The goal is a volume per atom of 21.8 Å³ for CdZnS2 (P-4m2), with a tolerance of 0.1 Å³. We vary the biaxial strain in the (001) plane and calculate each case with PET-MAD-S 1.6 in UPET 0.3.1. Not every setting can be computed. The runs are limited to -4.5, -3, -1.5 and 0 %.

Our first run is at -1.5 %. It yields 22.1 Å³. Here the result is too high. Since stretching a crystal usually gives it more volume, we can tell where to look rather than guess. The next run uses -4.5 %, and it yields 21.5 Å³.

From the last two points, a straight line predicts the target at roughly -3.0 %. At -3 %, the nearest available setting, we get 21.8 Å³. That is close enough to 21.8 Å³, and we can stop here.

The following table sums up the runs. They are listed in the same order as they were performed.

| strain (%) | volume per atom (Å³) |
|---|---|
| -1.5 | 22.1 |
| -4.5 | 21.5 |
| -3 | 21.8 |